## Choice of biaxial strain in the (100) plane for a target band gap of WMo3Se2S6 (Cm)

The band gap of WMo3Se2S6 (Cm) should reach 0.436 eV, within 0.030 eV. The biaxial strain in the (100) plane needed for this is found by r2SCAN+D3(BJ) calculations in GPAW 26.7.0. Runs can be made at 0, +1.5, +3 and +4.5 % and at no other settings.

A first run at 0 % gives 0.903 eV. With the value of the first run too high at the extreme setting, the search can proceed in one direction only. It continues with +1.5 %, giving 0.696 eV.

A straight line through the two latest results meets the target near +3.4 %, so +3 % is run next. It gives 0.437 eV. With the target of 0.436 eV met within tolerance, no further run is needed. The search took three runs.